The aim is a band gap of 5.163 eV for Ba2Sc4ZrHfO12 (Pm), within 0.006 eV, by changing the pressure. Each setting was calculated with HSE06, using VASP. The crystal structures themselves had been relaxed beforehand with a different method, PBEsol. Keep in mind that we can only run the calculations at 0, 4, 8 and 16 GPa, so the answer has to be one of those settings.

A first run at 4 GPa gives 5.083 eV. This is below the target. With only one point it is not clear in which direction to move, so I tried 16 GPa next, which gives 5.161 eV. Since this is within the tolerance, the search is finished, with two runs in total.